### Search over share of Ag replaced by Hg for a target distance to the site's neighbours in GaAgO2 (R-3m)

The search described below seeks the share of Ag replaced by Hg at which GaAgO2 (R-3m) has a distance to the site's neighbours of 2.206 Å, within 0.002 Å, with every run done with PBEsol in the unnamed plane-wave code. Runs are available at 0, 7.69, 14.29 and 25 % and at no other settings, which means the setting in question can only be one of these.

The initial run is made at 0 % and gives 2.081 Å. The first run sat at one end of the available settings, and its value came out too low. That left settings on one side only, so the search moved to 7.69 %, which gave 2.185 Å. The result moved toward the target without reaching it, so the search goes on to 25 %, where the value is 2.212 Å. The runs at 7.69 % and 25 % fall on either side of the target, and a run at 14.29 %, between them, gives 2.206 Å. This satisfies the tolerance, and the search is complete.

Each run mentioned above appears in the table that follows, listed in the sequence in which it was made.

```
share replaced (%)  mean distance to neighbours (Å)
0                                             2.081
7.69                                          2.185
25                                            2.212
14.29                                         2.206
```